# Screening crystals that contain arsenic for a given effective electron mass

This section searches 13 crystals that contain arsenic for one with an effective electron mass of 0.18 mₑ within 0.01 mₑ. Each candidate's effective electron mass is calculated in turn with r2SCAN, using VASP.

Earlier calculations give the following values of minimum direct gap for the candidates.

| candidate | structure | minimum direct gap (eV) |
|---|---|---|
| Ga3In4AsP6 | Cm | 1.20 |
| Cs2RbAsBr6 | Fm-3m | 3.18 |
| Ga7As6P | R3 | 1.14 |
| Al4As2PN | Cm | 0.40 |
| AlGaSbAs | I2_12_12_1 | 1.12 |
| Ga3AsP2 | Cm | 1.45 |
| Al3Ga3As2P4 | Pmm2 | 1.83 |
| Ga4InAs5 | I-4 | 0.72 |
| AlGa2As3 | I-4m2 | 1.36 |
| ZnAgAsO4 | I-4 | 1.91 |
| GaAs | wurtzite | 0.94 |
| RbSn2As3O12 | R-3 | 3.37 |
| Mg3Zn3As4 | P-42m | 0.39 |

Earlier results for crystals that contain arsenic show that those with a larger minimum direct gap mostly have a larger effective electron mass, and this guides the choice of candidates. Al4As2PN is taken first, and its effective electron mass is 0.23 mₑ. This is too high, so a crystal with a smaller minimum direct gap comes next: Mg3Zn3As4, whose minimum direct gap is 0.39 eV. It gives 0.18 mₑ. This meets the target of 0.18 mₑ to within tolerance, and the search among the crystals ends.